Finding the thickness of a film with (11-20) faces that gives HfWN2 (P-6m2) a chosen density of states near the Fermi level

The target is a density of states near the Fermi level of 0.632 states/eV per atom for HfWN2 (P-6m2), within 0.020 states/eV per atom, and the variable to adjust is the thickness of a film with (11-20) faces. Each run was a calculation with LDA in the unnamed code. Because the available runs cover just 4.4, 5.8, 7.3 and 8.7 Å, the question can only be answered to the resolution of these settings.

Starting at 7.3 Å gives a value of 0.549 states/eV per atom. This is too low. One result is not enough to tell which way to move, so a second run was done at 4.4 Å, and it gives 0.765 states/eV per atom.

The target is bracketed by the runs at 4.4 Å and 7.3 Å, and the run at 5.8 Å, in between, gives 0.621 states/eV per atom. Since this is within the tolerance, the search stopped at this point, having taken three runs.